## Which pressure gives ZrTiO4 (P-4m2) the wanted volume per atom

Question: at which pressure does the volume per atom of ZrTiO4 (P-4m2) reach 10.424 Å³, within 0.030 Å³? Calculations with PET-MAD-S 1.6 in UPET 0.3.1 answer it. Runs are available only at 0, 3, 6 and 12 GPa.

The search starts at 0 GPa. The result is 10.614 Å³.

The value so far is too high. Since pressure lowers the volume per atom, the next setting is 3 GPa. It gives 10.435 Å³. That is close enough to 10.424 Å³. Search done after two runs.